The question here is at which biaxial strain in the plane normal to [001] the minimum direct gap of PbO (P4/nmm) reaches 1.82 eV, within 0.01 eV. Calculations with PBEsol in the unnamed code are used to answer it. Calculations are available only at the following settings: -3, -2.4, -1.8, -1.2 and 0 %.

Starting at 0 %, the result is 1.97 eV. Starting at the limit of the range, the first run gave too high a value. The remaining settings all lie on one side of it. Of these, -1.2 % comes next. Its run gives 1.92 eV. A linear estimate from the last two points puts the target near -3.60 %, so we run at -3 %, the closest setting, and obtain 1.83 eV. This is within the tolerance, so the search ends here after three runs.

For reference, all of the runs discussed so far are collected in the following table in the order in which they were made.

\begin{tabular}{lr}
\hline
strain (\%) & minimum direct gap (eV) \\
\hline
0 & 1.97 \\
-1.2 & 1.92 \\
-3 & 1.83 \\
\hline
\end{tabular}